Minimum direct gap among crystals of three elements

Which of 13 crystals of three elements has a minimum direct gap of 1.074 eV, within 0.080 eV? Candidates are calculated one after another with revTPSS in VASP. All structures were first relaxed with r2SCAN+D3(BJ).

The mean atomic mass of each candidate is already known:

| candidate | mean atomic mass (u) |
|---|---|
| MgSn3O4 (P4mm) | 55.55 |
| ZrSn3S8 (C2/m) | 58.65 |
| Zr2Se3S (Cm) | 75.24 |
| ScB5N6 (P-62m) | 15.25 |
| ZrSn3Se8 (P-3m1) | 89.93 |
| AlB5N6 (P-62m) | 13.76 |
| In2TeSe (C2/m) | 109.05 |
| As2Te2S (Cm) | 87.42 |
| W4Se5S3 (P3m1) | 102.20 |
| Ga4Se3S (Cm) | 68.48 |
| AuBiCl4 (Cmmm) | 91.29 |
| Ga3InTe4 (P3m1) | 104.30 |
| CdSnS2 (R3m) | 73.81 |

For crystals of three elements, earlier results show that the minimum direct gap is mostly smaller where the mean atomic mass is higher. This rule guides which candidate comes next.

A first calculation, for In2TeSe, yields 0.766 eV. The value is below the target. A candidate with a lower mean atomic mass, W4Se5S3 at 102.20 u, gives 0.979 eV. Since the result falls short of the target, AuBiCl4 follows, its mean atomic mass being lower at 91.29 u. The result is 1.046 eV. That value meets the target of 1.074 eV, so this crystal is the one looked for.